### Selecting crystals that contain silicon by their effective electron mass: a worked example

This search goes through 15 crystals that contain silicon to find one with an effective electron mass of 0.23 mₑ, within 0.03 mₑ. Candidates are calculated one by one with r2SCAN, using VASP 6.6.1. From earlier calculations, the band gap of every candidate is already known:

```
candidate            band gap (eV)
SiGe2Sn3O12 (P2)               2.9
HfSi2SnO8 (Fmm2)               4.1
Si2GeSnO8 (Immm)               3.3
Cs2SiCl2F4 (I4/mmm)            6.2
HfSiSe4 (I4_1/amd)             1.1
SiGe4SnC6 (Cm)                 1.5
CdAg2SiSe2S2 (C2)              1.1
TiSiO4 (Pmn2_1)                2.0
KGaSiO4 (P6_3)                 4.6
Si4GeSn2PbO16 (Cm)             2.2
Zn4Si3GeN8 (P-4)               3.4
HfSi3O8 (P2/m)                 2.4
Si2GeN4 (Imma)                 2.5
K3SiF7 (P4/mbm)                7.1
Sr3SiO (Imma)                  0.4
```

Earlier results for crystals that contain silicon show that those with a larger band gap mostly have a larger effective electron mass. This rule guides the choice of the next candidate. The first calculation is for K3SiF7 and gives 0.54 mₑ. The value exceeds the target, so a crystal with a smaller band gap comes next. For KGaSiO4, with 4.6 eV, the result is 0.48 mₑ. The result is above the target. The next choice is a crystal with a smaller band gap: SiGe2Sn3O12, at 2.9 eV. It gives 0.43 mₑ. Too high. Following the rule of thumb, we pick SiGe4SnC6, with a smaller band gap of 1.5 eV. The result is 0.32 mₑ. From the last two results, a straight line points to a band gap near 0.4 eV. Sr3SiO is nearest among those left, with 0.4 eV, and gives 0.14 mₑ. This is too low, so the next candidate should have a larger band gap. We take HfSiSe4, whose band gap is 1.1 eV. It gives 0.22 mₑ. This crystal meets the target of 0.23 mₑ within the tolerance. The search ends here, after six runs.